Target: a density of 5.32 g/cm³ for Zn3Te2Se (Cmc2_1), within 0.02 g/cm³. I vary the biaxial strain in the (001) plane and calculate with SevenNet-l3i5, using SevenNet 0.13.0. The available settings are 0, +1.5, +3 and +4.5 %, and nothing in between.

At +4.5 % the result is 5.01 g/cm³.
I need to correct a value that is too low. Given that stretching a crystal usually lowers its density, the setting to try is +3 %. It yields 5.11 g/cm³.
A straight line through the last two runs reaches the target at about −0.1 %. The nearest setting available is 0 %, which gives 5.33 g/cm³.
That is within the tolerance, so I stop here.